### A worked example: biaxial strain in the (001) plane and the mean nearest-neighbour distance of GaInP2 (I-42d)

Our question: at what biaxial strain in the (001) plane does the mean nearest-neighbour distance of GaInP2 (I-42d) reach 2.3851 Å, within 0.0020 Å? We answer it with PBEsol calculations in VASP. Runs are possible at -3, -1.5, 0, +1.5 and +3 %, and at no other setting.

Our starting point is 0 %. There the value is 2.4066 Å.

Physics tells us that stretching a crystal usually moves its atoms apart. The value is too high, so we step to -1.5 %. The result is 2.3952 Å.

A linear estimate from the last two runs puts the target near -2.8 %. We take the closest setting we have, -3 %. The result is 2.3840 Å.

This is close enough to the target of 2.3851 Å. We stop here.